Here the target is a band gap of 0.294 eV for InP (wurtzite), within 0.020 eV, and the quantity we vary is the strain along [0001] under uniaxial stress. Calculations are done with PBE in the unnamed plane-wave code. Keep in mind that calculations are available only at 0, +1.5, +3 and +4.5 %, so the answer has to be one of these settings.

A first run at +4.5 % gives 0.167 eV.

A value that is too low at an extreme setting leaves only one direction open. Accordingly, +3 % was examined next, and it gave 0.283 eV.

The target is met within the tolerance, and the search is complete.